### Which of the crystals that contain silicon had the wanted minimum direct gap

To find which of 12 crystals that contain silicon reached a minimum direct gap of 0.32 eV, within 0.05 eV, candidates were calculated singly with PBE in Elk 10.4.9. The structures used here had first been relaxed with PBEsol. The known mean atomic mass of the candidates is shown in the following table.

```
candidate    structure  mean atomic mass (u)
TiSiC2           P-4m2                  25.0
SiSn          wurtzite                  73.4
SiGe7            P-43m                  67.1
ZnSiAs2          I-42d                  60.8
Ti2Si3C5          P3m1                  24.0
ZnSiN2             R3m                  30.4
Si3Ge            P-4m2                  39.2
SiSn       zinc blende                  73.4
RuSi             P2_13                  64.6
SiSe2           P3_121                  62.0
Si2PbC3           P3m1                  49.9
SiGeO4            Cmmm                  27.5
```

Previous calculations on crystals that contain silicon had shown a tendency for the minimum direct gap to be smaller when the mean atomic mass was higher. That tendency guided which candidate came next.

First came Si3Ge, and its minimum direct gap turned out to be 0.63 eV.

With the result too high, the next pick was ZnSiAs2, whose mean atomic mass was higher at 60.8 u. It gave 1.14 eV.

The result for ZnSiAs2 moved away from the target, against the rule of thumb, so the mean atomic mass was not all that counted. The search went on. With the result too high, the next pick was SiSn (wurtzite), whose mean atomic mass was higher at 73.4 u. It gave 0.20 eV.

With the result too low, the next pick was SiGe7, whose mean atomic mass was lower at 67.1 u. It gave 0.31 eV.

The match was close enough to 0.32 eV, and the search among the crystals ended with this one.